## On the biaxial strain in the (110) plane required for a given effective hole mass of TiO2 (rutile)

At which biaxial strain in the (110) plane does the effective hole mass of TiO2 (rutile) come to 3.9 mₑ, within 0.1 mₑ? Calculations with PBE, carried out in CP2K, are used to answer this. Runs are possible at -1.2, 0, +1.2 and +2.4 %, and at no intermediate or other setting.

At 0 %, the first calculation yields 3.6 mₑ. This is below the target. To learn which way to go, a second run is made at +2.4 %, which gives 3.1 mₑ. A linear estimate from the last two results places the target at about -1.4 %. The closest setting available, -1.2 %, gives 3.9 mₑ. The target is thus met within the tolerance, and the search concludes after three runs.